# Screening sheets that contain tin for a set minimum direct gap

Among 9 sheets that contain tin, we search for one with a minimum direct gap of 1.2 eV, within 0.1 eV, calculating each candidate in turn with PBE+D3(BJ) in VASP. The following table collects the mean nearest-neighbour distance of each candidate, as known from earlier calculations.

```
candidate           form  mean nearest-neighbour distance (Å)
TiSn2Se2S4  single layer                                 2.53
Pt2SnSe5S       2 layers                                 2.51
CdSnS2          2 layers                                 2.55
TiSnF8      single layer                                 1.89
BeSnS2          4 layers                                 2.21
GeSn3Se7S   single layer                                 2.63
HgSnSe2         2 layers                                 2.64
PtSnSe3S    single layer                                 2.50
Pt2SnSe3S3      2 layers                                 2.45
```

In earlier results for sheets that contain tin, candidates whose mean nearest-neighbour distance is larger mostly have a minimum direct gap that is smaller. This guides which one the search tries. The search starts with GeSn3Se7S. Its minimum direct gap is 0.5 eV. To raise the value, we try PtSnSe3S, with a mean nearest-neighbour distance of 2.50 Å, which is smaller. It returns 1.2 eV. This is the crystal the search is after, found after two runs.